For ScS (rock salt), the share of Sc replaced by Pb is to be found at which the bulk modulus comes to 88.00 GPa ± 3.00 GPa. Each setting is calculated with PBEsol in Quantum ESPRESSO 7.5. Calculations are available only at the following settings: 0, 25, 75 and 100 %.

Starting at 0 %, the result is 111.21 GPa. The value obtained at the extreme setting used first is too high. This leaves only the settings on one side to be examined, beginning with 75 %, for which the calculation gives 65.86 GPa. A linear estimate from the last two points puts the target near 38 %, so the run is made at 25 %, the closest setting available, and gives 90.01 GPa. With this the target of 88.00 GPa is met within the tolerance, and the search is complete.